Screening crystals that contain gallium for a required band gap

Target: a band gap of 0.4 eV, within 0.1 eV. Candidates: 14 crystals that contain gallium. Method: r2SCAN in GPAW, one crystal per run. Each candidate's mean atomic mass is known beforehand and appears in the table below.

| candidate | structure | mean atomic mass (u) |
|---|---|---|
| Al3GaSb2As2 | Amm2 | 68.0 |
| GaIn2Te2Se | P3m1 | 105.6 |
| Li2GaRhO4 | P-3m1 | 31.3 |
| Ga3SbAs4 | P3m1 | 78.8 |
| Ga4SiGeSe2 | I-4 | 67.2 |
| TaGa | Cmmm | 125.3 |
| AlGa4As5 | Cm | 68.0 |
| GaAgHg2Se2S2 | Fmm2 | 100.1 |
| AlGa2BAs4 | Cm | 59.6 |
| ZnGaCuSe3 | Cm | 72.6 |
| Mg2GaAgSe2S2 | Pmn2_1 | 56.0 |
| AlGa4Sb5 | Imm2 | 91.5 |
| GaMo | Cmcm | 82.8 |
| GaPbBiTe4 | I-4m2 | 142.3 |

For crystals that contain gallium, previous results indicate that the band gap mostly falls as the mean atomic mass rises: a higher mean atomic mass tends to mean a smaller band gap. The choice of candidate follows this trend. The first candidate is AlGa4As5, and its band gap comes out at 1.3 eV. That is above the target, so the next candidate should have a higher mean atomic mass: GaIn2Te2Se, whose mean atomic mass is 105.6 u. It gives 0.0 eV. The last two results, joined by a straight line, indicate a mean atomic mass of about 94.0 u. The next candidate is therefore AlGa4Sb5, whose mean atomic mass of 91.5 u is closest, and the calculation gives 0.7 eV. A straight line through the last two results suggests a mean atomic mass near 97.5 u. GaAgHg2Se2S2, at 100.1 u, is the nearest remaining candidate and yields 0.3 eV. That meets the requirement, and this crystal is the one the search was after. The search took four runs.